**A crystal with a set minimum direct gap, sought among crystals that contain bismuth**

Among 16 crystals that contain bismuth, one with a minimum direct gap of 2.031 eV, within 0.100 eV, is to be found. Candidates are calculated one at a time with HSE06@PBE in GPAW 26.7.0. Structures were relaxed beforehand with PBEsol, not with the method used here.

Known in advance for all candidates is the mean atomic mass, given in the following table.

```json
[
  {"candidate": "Bi3AsS3", "structure": "R3m", "mean atomic mass (u)": 114},
  {"candidate": "Sr2TaBiO6", "structure": "Pmm2", "mean atomic mass (u)": 66},
  {"candidate": "Ba3Na3BiP2", "structure": "P-6", "mean atomic mass (u)": 84},
  {"candidate": "K2LiBiCl6", "structure": "P4/mmm", "mean atomic mass (u)": 51},
  {"candidate": "LiTl2BiCl6", "structure": "P4/mmm", "mean atomic mass (u)": 84},
  {"candidate": "KSn2BiO6", "structure": "P4/mmm", "mean atomic mass (u)": 58},
  {"candidate": "AlBiO4", "structure": "I-4", "mean atomic mass (u)": 50},
  {"candidate": "AgBi2S3Cl", "structure": "P2_1/m", "mean atomic mass (u)": 94},
  {"candidate": "Bi3SbTe3S3", "structure": "Cm", "mean atomic mass (u)": 123},
  {"candidate": "AlBiO4", "structure": "P3_121", "mean atomic mass (u)": 50},
  {"candidate": "LaBi3O8", "structure": "Cm", "mean atomic mass (u)": 74},
  {"candidate": "Bi3SbTe5Se", "structure": "Cm", "mean atomic mass (u)": 147},
  {"candidate": "Rb2LiBiCl6", "structure": "P4/mmm", "mean atomic mass (u)": 60},
  {"candidate": "Bi4PIO4", "structure": "C2/m", "mean atomic mass (u)": 106},
  {"candidate": "NaBiS2", "structure": "R-3m", "mean atomic mass (u)": 74},
  {"candidate": "KBiF6", "structure": "P4_2/mcm", "mean atomic mass (u)": 45}
]
```

The choice was guided by earlier results for crystals that contain bismuth: where the mean atomic mass is higher, the minimum direct gap is mostly smaller.

A first calculation, for Rb2LiBiCl6, gives 2.185 eV. The result is too high, so a crystal with a higher mean atomic mass is taken next: Sr2TaBiO6, with 66 u. It gives 3.235 eV. Contrary to the rule of thumb, the value for Sr2TaBiO6 lies further from the target. Evidently more than the mean atomic mass matters. The search proceeds. Since the last value exceeds the target, a candidate with a higher mean atomic mass is chosen. AgBi2S3Cl (94 u) gives 1.979 eV. This crystal is the one sought, and the search ends.